Crystals of space group Fm-3m that contain hydrogen: picking a crystal by its shear modulus

Among 11 crystals of space group Fm-3m that contain hydrogen, you look for a shear modulus of 34.4 GPa, with a tolerance of 1.0 GPa. The calculations run one by one in VASP with PBEsol.

For each candidate we already know the formation energy from previous calculations, as the table shows.

| candidate | formation energy (eV/atom) |
|---|---|
| Na2ZnHgH6 | 0.035 |
| Ca2OsH6 | -0.658 |
| ScBiH6 | 0.227 |
| Sr2FeH6 | -0.579 |
| BaCaLi2H6 | -0.540 |
| Mg2FeH6 | -0.382 |
| Rb2MgZnH6 | -0.160 |
| Ca2FeH6 | -0.623 |
| Cs2LiAlH6 | -0.274 |
| Zn2FeH6 | 0.007 |
| Cs2CdPbH6 | -0.007 |

We pick candidates with a simple rule that holds for crystals of space group Fm-3m that contain hydrogen: a higher formation energy usually comes with a lower shear modulus.

First you compute Ca2OsH6 and get 44.0 GPa.

Too high, so you choose Sr2FeH6, whose formation energy is higher at -0.579 eV/atom. The calculation gives 35.2 GPa.

That matches the target of 34.4 GPa, and the search ends after two runs.